This section describes a search among 10 crystals that contain titanium for one whose mean nearest-neighbour distance equals 2.02 Å, within 0.02 Å. Each candidate is calculated individually with PET-OMat-S in UPET.

Each candidate is listed below together with its mean atomic mass, which is already known.

```
candidate   structure  mean atomic mass (u)
Hf3TiNb2N6       C2/m                  71.1
Ti3CrAlN5          Cm                  29.3
HfTi2MoSi4         Pm                  60.3
Ti3Ga          I4/mmm                  53.3
Ti3Nb2MoN6     P4/mmm                  42.5
TiCrPb2O6      P4/mmm                  61.0
Ti3GeO8            C2                  28.7
TiInO3            R3c                  42.1
Hf2Ti3CN4        C2/m                  56.9
HfTi3NbN5        I4mm                  48.5
```

Among crystals that contain titanium, a higher mean atomic mass has mostly been found together with a larger mean nearest-neighbour distance in earlier results, and the search is directed accordingly. Starting with Ti3Ga, the result obtained is 2.77 Å. As the result is too high, a candidate with a lower mean atomic mass is taken next. For Ti3GeO8 (28.7 u), the calculation gives 1.79 Å. As the result is too low, a candidate with a higher mean atomic mass is taken next. For TiInO3 (42.1 u), the calculation gives 2.01 Å. With this result the search is complete after three runs. The crystal matches 2.02 Å within the tolerance.